## Screening crystals of space group Amm2 for a target maximum zone-centre phonon frequency without LO shift

Among 14 crystals of space group Amm2, the aim is to find a crystal with a maximum zone-centre phonon frequency without LO shift of 183 cm⁻¹, within 20 cm⁻¹. Each candidate is calculated in turn, using PET-OMat-S in UPET 0.3.1.

For each candidate, the bulk modulus is known from previous calculations. The values are as follows.

| candidate | bulk modulus (GPa) |
|---|---|
| HfTi3Si8 | 128.4 |
| TaRe2WP4 | 215.1 |
| ZrSiGe2 | 83.8 |
| Fe2Co2NiPt | 167.2 |
| Mg2Cd2TeSeS2 | 44.7 |
| HfNb3CN3 | 259.9 |
| HfWSi4 | 151.1 |
| Ta2MoCN2 | 304.5 |
| TiCrMo2B4 | 259.1 |
| Ca2CdPd | 35.7 |
| TaNb2C3 | 267.1 |
| Ti2TaNi3Ge3 | 162.8 |
| Ga4In4SbAs7 | 51.4 |
| Fe6CoPd | 171.5 |

Among crystals of space group Amm2, earlier results show that those with a higher bulk modulus mostly have a higher maximum zone-centre phonon frequency without LO shift. This guides the choice of the next candidate. The first calculation, for Fe6CoPd, yields 295 cm⁻¹. This is too high, so the next candidate should have a lower bulk modulus. The choice is HfTi3Si8, whose bulk modulus is 128.4 GPa, and it gives 449 cm⁻¹. Here the rule of thumb fails: HfTi3Si8 moves the result away from the target, showing that the bulk modulus alone does not determine it. The workflow continues with another candidate. With the last result too high, Ca2CdPd is chosen next for its lower bulk modulus of 35.7 GPa. Its calculation gives 194 cm⁻¹. This crystal satisfies the target within the tolerance, which ends the search after three runs.